Goal: find the strain along [110] under uniaxial stress at which the Fermi velocity of GeSn (I-4m2) reaches 12.603 ×10⁵ m/s, within 0.003 ×10⁵ m/s. Calculations with PBEsol in GPAW are used to answer this. Runs can be done at 0, +1.2, +2.4 and +3.6 % only.

Starting point +3.6 % yields 12.509 ×10⁵ m/s. With the starting run at the edge of the range and its value too low, all remaining candidates lie on one side. Result for +1.2 %: 12.596 ×10⁵ m/s. Going further in the same direction, to 0 %, gives 12.612 ×10⁵ m/s, since the last step did not go far enough. Closing this search with no hit. Best result is 12.596 ×10⁵ m/s from +1.2 %. The target, 12.603 ×10⁵ m/s, falls between the results for the adjacent settings 0 % and +1.2 %, and a straight line between them would reach it near +0.7 %.